Among 9 crystals that contain oxygen, one with a mean nearest-neighbour distance of 2.135 Å within 0.010 Å is sought. CHGNet 0.3.0 calculations in the chgnet package treat one candidate at a time. Candidates listed with their known mean atomic mass:

```
candidate,mean atomic mass (u)
TiO2 (P6_222),26.62
CaVO3 (cubic perovskite),27.80
HfPbO3 (cubic perovskite),86.74
La4Ni3O8 (I4/mmm),57.31
CuPdO2 (R-3m),50.49
In2O3 (Ia-3),55.53
LuPb2AsO6 (P4/mmm),76.03
Si2N2O (Cmc2_1),20.04
SrZn2O3 (Cmmm),44.40
```

Earlier results for crystals that contain oxygen show that those with a higher mean atomic mass mostly have a larger mean nearest-neighbour distance. This trend guides the choice of candidates, and it applies only to crystals that contain oxygen.

1. The search begins with CuPdO2, whose mean nearest-neighbour distance comes out at 1.988 Å.
2. Below target, so a higher mean atomic mass is needed. LuPb2AsO6, at 76.03 u, gives 2.133 Å.

This matches the target of 2.135 Å within the tolerance, so the crystal is the one looked for.